## Search for a given formation energy among crystals that contain molybdenum

Which of 12 crystals that contain molybdenum has a formation energy of −0.2599 eV/atom, within a tolerance of 0.0200 eV/atom? To answer this, the formation energy is computed for each candidate in turn with rev-vdW-DF2 in VASP.

The mean nearest-neighbour distances of the candidates are known from previous calculations and are given below.

<table>
<tr><th>candidate</th><th>structure</th><th>mean nearest-neighbour distance (Å)</th></tr>
<tr><td>Pt2MoTe3Se3</td><td>P3m1</td><td>2.618</td></tr>
<tr><td>TaWMo2S8</td><td>P3m1</td><td>2.428</td></tr>
<tr><td>WMo3S8</td><td>Pm</td><td>2.417</td></tr>
<tr><td>MoSbF</td><td>P-6m2</td><td>2.536</td></tr>
<tr><td>VMoSn2Se8</td><td>Pm</td><td>2.593</td></tr>
<tr><td>NbMoTe2Se2</td><td>P3m1</td><td>2.642</td></tr>
<tr><td>Nb2MoSnSe8</td><td>Pmm2</td><td>2.596</td></tr>
<tr><td>WMoTeS3</td><td>P3m1</td><td>2.472</td></tr>
<tr><td>MoSnSe2S2</td><td>Cm</td><td>2.507</td></tr>
<tr><td>MoSnS4</td><td>C2/m</td><td>2.447</td></tr>
<tr><td>W3MoTe2Se2S4</td><td>Pm</td><td>2.491</td></tr>
<tr><td>TaNbMo2Se8</td><td>Pmm2</td><td>2.570</td></tr>
</table>

Earlier results for crystals that contain molybdenum show that those with a larger mean nearest-neighbour distance mostly have a higher formation energy, and this tendency guides the choice of candidates. The initial candidate, TaNbMo2Se8, gives a value of −0.7514 eV/atom. As the result is too low, Pt2MoTe3Se3 is chosen next, its mean nearest-neighbour distance of 2.618 Å being larger. It produces −0.2572 eV/atom. This crystal is therefore the one sought, and the search concludes.